This section searches 11 crystals of space group P4/mmm that contain oxygen for one with a bulk modulus of 145 GPa, to within 1 GPa. Candidates are calculated one at a time with MACE-MPA-0 in MACE.

Earlier calculations provide the formation energy of each candidate, and the table below summarises them.

```
candidate    formation energy (eV/atom)
KYSn2O6                           −2.17
La2ScAlO6                         −3.46
TiNbO4                            −2.70
NaLaHf2O6                         −3.42
HfRuPb2O6                         −1.89
Sr2ZrTiO6                         −3.31
AlPb2SbO6                         −1.77
KSn2BiO6                          −1.61
ZrHfPb2O6                         −2.62
Ba4Zr5PbO15                       −3.21
MgZnSn2O4                         −1.26
```

The choice was guided by a trend seen in earlier results for crystals of space group P4/mmm that contain oxygen, namely that a higher formation energy mostly comes with a lower bulk modulus.

Starting with MgZnSn2O4, the calculated bulk modulus is 101 GPa.

The value falls short of the target, and the search therefore moves to a lower formation energy. For KYSn2O6, with a formation energy of −2.17 eV/atom, the result is 153 GPa.

The last two results define a straight line that reaches the target at a formation energy of about −2.03 eV/atom. Of the candidates not yet calculated, HfRuPb2O6 (−1.89 eV/atom) is closest, and its result is 174 GPa.

Against the rule of thumb, HfRuPb2O6 lies further from the target than the previous candidate. Evidently the formation energy is not all that counts, and further candidates are considered. Since the result lies above the target, the next candidate should have a higher formation energy. This is KSn2BiO6, with −1.61 eV/atom, and its calculation gives 142 GPa.

By a linear estimate from the last two runs, the target lies at a formation energy of about −1.64 eV/atom. The calculation for the nearest remaining candidate, AlPb2SbO6 with −1.77 eV/atom, gives 145 GPa.

Since this lies within the tolerance, the crystal in question is the one sought, and the search stops after five runs.